### SiGe3O8 (P2/m): setting the volume per atom by changing the biaxial strain in the (100) plane

The target is a volume per atom of 9.41 Å³ for SiGe3O8 (P2/m), with a tolerance of 0.01 Å³. The biaxial strain in the (100) plane is varied, and each setting is calculated with revTPSS in VASP. Only the values -1, 0, +1 and +2 % can be sampled in the calculations.

We start at +1 %. The result is 9.32 Å³.

The value so far is too low. We know that stretching a crystal usually gives it more volume. The next run therefore used +2 %. It gave 9.41 Å³.

This is within the tolerance of the target. The search ends here.